Among 11 crystals that contain phosphorus, we look for one with a Debye temperature of 437 K, within 10 K. We calculate candidates one by one with PBE in VASP. The table lists the mean atomic mass of each candidate, which we already know.

| candidate | structure | mean atomic mass (u) |
|---|---|---|
| TiSnP2N6 | Imm2 | 31.26 |
| Al4Bi2SbP | P3m1 | 84.83 |
| YPbPTe | P4/mmm | 113.67 |
| In3AsP2 | Imm2 | 80.22 |
| Al3GaIn2P6 | P31m | 47.18 |
| Ga3BP4 | P-43m | 42.98 |
| Al5GaAs3P3 | Pmm2 | 43.53 |
| Al5GaAs4P2 | Cm | 47.19 |
| AlGaIn2As2P2 | Pmm2 | 67.27 |
| Al2In2AsP3 | Cmm2 | 56.43 |
| Al2AsP | P3m1 | 39.96 |

The choice follows a trend seen in earlier results for crystals that contain phosphorus. Those with a higher mean atomic mass mostly have a lower Debye temperature.

We begin the search with Al4Bi2SbP and obtain 246 K. We need a higher value, so we choose Al2AsP, with a lower mean atomic mass of 39.96 u. Its result is 441 K. With this crystal the search is complete after two runs, since it is the one we are looking for.